At what biaxial strain in the (11-20) plane does the minimum direct gap of In2O3 (R-3c) equal 1.046 eV to within 0.010 eV? This is determined by PBEsol calculations in VASP. The set of permitted settings is restricted to -1, 0, +1 and +2 %.

Run 1: at 0 %, result 1.142 eV. The value is above the target. To find which way the setting must move, a second run is made at -1 %, which gives 1.175 eV.

The value moved away from the target. The setting is therefore changed in the opposite direction, to +2 %, giving 0.962 eV. The linear estimate based on the last two runs is +0.8 %. At +1 %, the nearest setting available, the result is 1.053 eV. The result lies within the tolerance, so the search ends here.

Every run from the preceding description appears in the table below, in sequence.

```
strain (%),minimum direct gap (eV)
0,1.142
-1,1.175
2,0.962
1,1.053
```